### Selecting from crystals of space group P4/mmm that contain lead by formation energy

Using SevenNet-l3i5 in SevenNet 0.13.0, we calculate the formation energy of 10 crystals of space group P4/mmm that contain lead one by one until a value of -0.401 eV/atom, within 0.070 eV/atom, is found. The mean atomic mass of each candidate is already known and is listed below.

```
candidate  mean atomic mass (u)
CaHf2PbO6                    70
CaTi2PbO6                    44
Sc2ZnPb                      91
ScNbPb2O6                    65
LiPb2BiO6                    73
LaNbPb2O6                    74
CaNb2PbO6                    53
Zr2SnPbO6                    60
YNbPb2O6                     69
Ca2SnPbO6                    50
```

In crystals of space group P4/mmm that contain lead, as earlier results show, those with a higher mean atomic mass mostly also have a higher formation energy. The search is directed accordingly.

A first calculation for Zr2SnPbO6 yields -2.321 eV/atom.

Because this is too low, the search moves to Sc2ZnPb, a crystal with a higher mean atomic mass of 91 u. Its result is -0.378 eV/atom.

No further crystals need to be examined, since this one meets the target within the tolerance.